Selecting crystals of two elements by volume per atom

We calculate the volume per atom of 11 crystals of two elements one after the other with r2SCAN+D4 in the unnamed code, until a value lies within 0.60 Å³ of 26.75 Å³.

The mean atomic mass of each candidate is already known and listed below.

```json
[
  {"candidate": "ZrB2", "structure": "P6/mmm", "mean atomic mass (u)": 37.6},
  {"candidate": "SnO", "structure": "P4/nmm", "mean atomic mass (u)": 67.4},
  {"candidate": "AlAs", "structure": "zinc blende", "mean atomic mass (u)": 51.0},
  {"candidate": "TiSi", "structure": "Cmmm", "mean atomic mass (u)": 38.0},
  {"candidate": "GaP", "structure": "zinc blende", "mean atomic mass (u)": 50.3},
  {"candidate": "PbSe", "structure": "Cmcm", "mean atomic mass (u)": 143.1},
  {"candidate": "ZrC", "structure": "rock salt", "mean atomic mass (u)": 51.6},
  {"candidate": "Cu2O", "structure": "Pn-3m", "mean atomic mass (u)": 47.7},
  {"candidate": "CuI", "structure": "zinc blende", "mean atomic mass (u)": 95.2},
  {"candidate": "PbS", "structure": "WC type", "mean atomic mass (u)": 119.6},
  {"candidate": "CaI", "structure": "WC type", "mean atomic mass (u)": 83.5}
]
```

For crystals of two elements, earlier results indicate that the volume per atom is mostly larger where the mean atomic mass is higher. The choice of candidates follows this trend. Candidate 1, AlAs, yields 22.67 Å³. To bring the value up, SnO is chosen for its higher mean atomic mass of 67.4 u. It yields 17.36 Å³. The result for SnO departs from the expected trend, which shows that the mean atomic mass is only a rough guide. The search proceeds. To bring the value up, CuI is chosen for its higher mean atomic mass of 95.2 u. It yields 26.90 Å³. With this result the crystal in question is found, after three runs.